At which biaxial strain in the (0001) plane does the density of Zn3Hg3Te5Se (P3m1) reach 6.915 g/cm³, within 0.006 g/cm³? This is answered by calculations with WC in SIESTA. The possible settings for a run are limited to 0, +0.5, +1 and +1.5 %, so the answer has to be found among these values.

Starting at 0 %, the result is 7.000 g/cm³. Because stretching a crystal usually lowers its density, a result that is too high tells us which side to search next. The protocol takes +0.5 % and obtains 6.960 g/cm³.

A linear estimate from the last two points puts the target near +1.06 %, so the run is made at +1 %, the closest setting available, and gives 6.918 g/cm³. This value satisfies the tolerance, so the protocol stops at this point.